NaLuC4 (Cm), minimum direct gap. Want 3.128 eV, within 0.008 eV. Will scan strain along [100] under uniaxial stress. PBE calculations in CP2K. Settings are limited to -2, -1, 0, +1 and +2 %. Other values cannot be run.

Initial setting -1 %. Got 3.108 eV.

Too low. One run does not show which way to go. Second run at -2 %: 3.048 eV.

Last step made it worse. Reversed to 0 %. Value: 3.147 eV.

The search ends here. The results for -1 % and 0 % bracket 3.128 eV, but both miss the tolerance. 0 % comes closest with 3.147 eV. A line through the two results hits 3.128 eV near -0.5 %.